## Which biaxial strain in the (0001) plane gives Si3Ge3N8 (P-6) the volume per atom we want

The question is at which biaxial strain in the (0001) plane the volume per atom of Si3Ge3N8 (P-6) reaches 11.57 Å³, within 0.04 Å³. I answer it with PBEsol calculations in VASP 6.6.1. I can run the calculations at -2, -1, 0, +1 and +2 % and at no other settings.

The first result, at 0 %, is 11.36 Å³. So far the value comes out too low. I choose +1 % next because stretching a crystal usually gives it more volume, and it gives 11.55 Å³. It falls within the tolerance, which ends the search after two runs.